At which share of Mg replaced by Cd does Mg5ZnO6 (P31m) reach a lattice parameter a of 5.75 Å, within 0.03 Å? We answer this with SevenNet-l3i5 calculations in SevenNet. Only the settings 0, 20, 60, 80 and 100 % are available for runs.

At 20 %, the first result is 5.82 Å. The value is above the target. With only one point, the direction is unclear, so we try 60 % and get 6.03 Å. Linearly, the last two runs point to about 7 %. Running at 0 %, the nearest available, yields 5.74 Å. The target of 5.75 Å is thus met within the tolerance after three runs.